# Screening of crystals that contain fluorine for a chosen volume per atom

Which of 15 crystals that contain fluorine has a volume per atom of 13.17 Å³, within 0.50 Å³? To answer this, the volume per atom was calculated for one candidate at a time with rev-vdW-DF2 in VASP.

Already available for all candidates is the mean atomic mass, as listed here.

| candidate | mean atomic mass (u) |
|---|---|
| In2SbF (P-6m2) | 92.6 |
| PbIF (P4/nmm) | 117.7 |
| NiBrF (R3m) | 52.5 |
| TlF (Pbcm) | 111.7 |
| Ge2NF (Aem2) | 44.6 |
| CaSn2PbI4F4 (P4mm) | 89.0 |
| PF5 (P6_3/mmc) | 21.0 |
| AgF (I4/mmm) | 63.4 |
| SnH4N2F2 (C2/m) | 21.0 |
| KScH2F2 (R3m) | 20.7 |
| SnPbAsF (Amm2) | 105.0 |
| K2CdCl2F2 (P4/mmm) | 42.8 |
| IF3 (Cmc2_1) | 46.0 |
| VMoP2F2 (P-6m2) | 41.1 |
| Sn2NF (Pmn2_1) | 67.6 |

Among crystals that contain fluorine, a higher mean atomic mass has mostly gone with a larger volume per atom in earlier results, and the choice of candidates follows this trend.

To begin, PbIF is taken, giving a volume per atom of 26.54 Å³. The value lies above the target. The search therefore moves to VMoP2F2, whose mean atomic mass of 41.1 u is lower, and obtains 14.09 Å³. As the value is above the target, PF5 is chosen next for its lower mean atomic mass of 21.0 u, and it gives 13.06 Å³. With 13.06 Å³, PF5 meets the target after three runs.